We search 11 crystals of four elements for a maximum zone-centre phonon frequency without LO shift of 485.9 cm⁻¹, within 20.0 cm⁻¹. One candidate is calculated at a time, with PET-MAD-S 1.6+D3(BJ) in UPET.

For each candidate, the mean nearest-neighbour distance is known from earlier calculations. The table shows these values.

\begin{tabular}{lr}
\hline
candidate & mean nearest-neighbour distance (Å) \\
\hline
MoGeN2F4 (Amm2) & 1.76 \\
Mg2GeSnN4 (Pc) & 1.96 \\
AlInAsP (R3m) & 2.46 \\
BiPTe2Se (R3m) & 2.86 \\
TiSn4Se2S8 (P3m1) & 2.56 \\
Ga4Tl4Se7S (Pm) & 2.51 \\
GeSn2Se4S2 (Cm) & 2.57 \\
In3SbSe4S2 (Cm) & 2.64 \\
Zn2BeHg3Se6 (Cm) & 2.43 \\
YAl2InN4 (Pmm2) & 2.10 \\
BiSb3Te2Se4 (Pm) & 2.84 \\
\hline
\end{tabular}

In earlier results for crystals of four elements, the mean nearest-neighbour distance and the maximum zone-centre phonon frequency without LO shift mostly move in opposite directions. A larger mean nearest-neighbour distance points to a lower maximum zone-centre phonon frequency without LO shift. This guides the search.

Candidate 1 is YAl2InN4, with a result of 719.8 cm⁻¹. This is too high. So a crystal with a larger mean nearest-neighbour distance is next: AlInAsP, with 2.46 Å. It gives 377.2 cm⁻¹. By a straight line through the last two points, the target lies at a mean nearest-neighbour distance near 2.35 Å. We pick Zn2BeHg3Se6, with 2.43 Å. It gives 478.1 cm⁻¹. This is the crystal the search looked for.